Search for the biaxial strain in the (0001) plane that gives AlSb (wurtzite) a target minimum direct gap

Sought: the biaxial strain in the (0001) plane at which the minimum direct gap of AlSb (wurtzite) reaches 1.463 eV, within 0.020 eV. This is answered by calculations with HSE06@PBE in GPAW 26.7.0. Prior to these calculations, all structures had been relaxed with PBEsol. Runs can be performed at the following settings only: 0, +0.8, +1.6 and +2.4 %.

First, 0 % is tried, giving 1.597 eV.
An extreme setting was used first and produced a result above the target. Only one side of the range is left to search. +1.6 % gave 1.308 eV.
The last two runs, joined by a straight line, point to about +0.74 %. At +0.8 %, the nearest available, 1.468 eV is obtained.
With 1.468 eV at +0.8 %, the target of 1.463 eV is reached. Total: three runs.